Calculations with PBE in VASP are used to find the thickness of a film with (110) faces that brings the density of states near the Fermi level of Al2CoRu (Heusler) to 1.07 states/eV per atom within 0.04 states/eV per atom. Calculations are available only at the following settings: 4.2, 6.2, 8.3 and 10.4 Å.

The first run, at 4.2 Å, gives 1.61 states/eV per atom. The first run used the setting at one end of the available range, and its result was too high. Only settings on one side therefore remain, and the next run uses 8.3 Å. It gives 0.86 states/eV per atom. As the runs at 4.2 Å and 8.3 Å bracket the target, 6.2 Å is tried next. It gives 1.05 states/eV per atom. The result agrees with the target of 1.07 states/eV per atom within the tolerance, so no further runs are needed.